The task was to find the biaxial strain in the (100) plane that brought the strain normal to the plane of FeCo2Ni (P4/mmm) to -0.7 %, within 0.2 %. Each run was an EAM calculation done in LAMMPS. We could only run calculations at -1, -0.5, +0.5 and +1 %, so we limited the search to these settings.

At -0.5 %, the first calculation gave 0.7 %. At this point the value was too high. We knew that a crystal that is stretched in a plane usually gets thinner across it, so we chose +0.5 % as the next setting, on the side that this pointed to. It gave -0.8 %. This result was within the tolerance. At +0.5 %, the value was -0.8 %, close enough to -0.7 %, after two runs.